Using the unnamed code at the PBEsol level, we search for the share of S replaced by Se at which the mean nearest-neighbour distance of SnS2 (Fd-3m) equals 2.712 Å within 0.007 Å. Runs could be performed exclusively at 0, 25, 62.5, 87.5 and 100 %, and no intermediate settings were considered.

The search starts at 25 % and returns 2.597 Å. The value lies below the target. To establish the direction of change, a second run at 0 % is made, giving 2.573 Å. Reversing direction after the unfavourable step, we perform a run at 87.5 %, which gives 2.671 Å. The result approached the target without attaining it, and the next setting, 100 %, lies further on. It returns 2.714 Å. With this result inside the tolerance, the search is complete after four runs in total.